### Search over biaxial strain in its plane for a target maximum zone-centre phonon frequency without LO shift of TaS2 (single layer)

For TaS2 (single layer), the biaxial strain in its plane was sought at which the maximum zone-centre phonon frequency without LO shift equalled 393 cm⁻¹ to within 1 cm⁻¹. The maximum zone-centre phonon frequency without LO shift was calculated with PBEsol using GPAW 26.7.0. No settings other than -2.4, -1.2, 0, +1.2 and +2.4 % could be used for the runs.

The search began at −1.2 %, where the result was 397 cm⁻¹. This was higher than the target. A single result did not show in which direction to move, so the calculation was repeated at −2.4 %, which gave 400 cm⁻¹.

A linear estimate put the target at approximately +0.4 %. The closest setting that could be used was 0 %, where the result was 393 cm⁻¹. This value satisfied the tolerance set for the target, and the search finished after three runs in total.